# Search for the biaxial strain in the (100) plane that gives MnFe2PdB2 (Cmm2) a target mean nearest-neighbour distance

The question is at which biaxial strain in the (100) plane the mean nearest-neighbour distance of MnFe2PdB2 (Cmm2) reaches 2.207 Å, within 0.002 Å. Calculations with PET-OMat-S in UPET answer it. No runs can be made at settings other than 0, +1, +2 and +3 %.

Run 1: 0 %. Result: 2.192 Å.

The last result was too low. It follows from physics that stretching a crystal usually moves its atoms apart. The search accordingly proceeds to +2 %. The run gives 2.213 Å.

A straight line through the last two runs reaches the target at about +1.4 %. The nearest available setting is +1 %. It gives 2.204 Å.

Between +1 % and +2 % there is no further setting. Their results enclose the target of 2.207 Å. Each result is outside the tolerance. The nearest is +1 %. It gives 2.204 Å. The target would be reached at about +1.3 % on a straight line.